Our aim was to locate the strain along the line at right angles to a shortest lattice vector under uniaxial stress at which WMoS4 (single layer) has a band gap of 1.781 eV, allowing a deviation of 0.008 eV, and we did this through a series of PBEsol calculations in VASP. The calculations could only be carried out at 0, +1, +2 and +3 %, so the answer has to be read from these settings.

A first run at +2 % yielded 1.737 eV.

The result lay too low. To learn which way to move, we ran a second calculation at +1 %, giving 1.779 eV. This lies within the tolerance, so the search ended here after two runs.